The question addressed here is at which share of Zn replaced by Cd the formation energy of MgZn3O4 (Amm2) reaches −1.62 eV/atom, within 0.02 eV/atom, and calculations with MACE at the MACE-MPA-0 level are used to answer it. Because runs can be performed only at 0, 33.3, 66.7 and 100 %, the discussion that follows is confined to these settings.

The search begins at 100 %, where the result is −1.51 eV/atom. A value that is too high at the very end of the range leaves only the settings on one side to be tried, and the search accordingly moved to 33.3 %, where the result was −1.72 eV/atom. The last two results, joined by a straight line, point to a setting of about 65 %. The nearest one, 66.7 %, gives −1.62 eV/atom. This value is within the tolerance of the target, so no further runs were needed, and the search was complete after three runs.